Question: at which biaxial strain in the (010) plane does the volume per atom of Si2GeO6 (C222) reach 14.628 Å³, within 0.020 Å³? Calculations with r2SCAN in VASP 6.6.1 are used to find out. The available settings are -2, -1, 0, +1 and +2 %, and no others can be run.

Beginning with 0 %, the value comes out at 14.522 Å³.

So far the value is too low. Known from physics: stretching a crystal usually gives it more volume. Next run uses +1 % and gives 14.631 Å³. Close enough to 14.628 Å³. Stopped after two runs.